# Maximum zone-centre phonon frequency without LO shift across crystals of two elements

Question: which of 13 crystals of two elements has a maximum zone-centre phonon frequency without LO shift of 419 cm⁻¹, within 20 cm⁻¹? We calculate the maximum zone-centre phonon frequency without LO shift one candidate at a time, using r2SCAN in VASP 6.6.1. For all candidates, the mean atomic mass is known in advance:

| candidate | mean atomic mass (u) |
|---|---|
| Mg3As2 (Pn-3m) | 44.55 |
| Ag2O (antifluorite) | 77.25 |
| Si5Ge3 (Cmm2) | 44.79 |
| PtPb2 (fluorite) | 203.16 |
| Si3Ge (P-4m2) | 39.22 |
| SiGe (wurtzite) | 50.36 |
| AgMo (Cmmm) | 101.91 |
| TiO2 (fluorite) | 26.62 |
| CsO (Immm) | 74.45 |
| Fe3Sn (Fm-3m) | 71.56 |
| PdAs2 (Pa-3) | 85.42 |
| FeNi (P4/mmm) | 57.27 |
| Ti3Au (Cu3Au type) | 85.14 |

The choice is guided by earlier results for crystals of two elements. They show that a higher mean atomic mass mostly comes with a lower maximum zone-centre phonon frequency without LO shift.

1. First up is AgMo, with a maximum zone-centre phonon frequency without LO shift of 204 cm⁻¹.
2. The result is below the target. The next candidate should have a lower mean atomic mass. We take FeNi, whose mean atomic mass is 57.27 u, and get 304 cm⁻¹.
3. This is too low. So we pick a crystal with a lower mean atomic mass: TiO2, at 26.62 u. It gives 592 cm⁻¹.
4. A straight line through the last two points hits the target near a mean atomic mass of 45.03 u. The best remaining match is Si5Ge3, at 44.79 u. Its result is 491 cm⁻¹.
5. From a linear estimate, the target sits at a mean atomic mass of about 57.74 u. SiGe (50.36 u) is the closest candidate left. We get 413 cm⁻¹.

This crystal meets the target of 419 cm⁻¹ within the tolerance. We stop here, after five runs.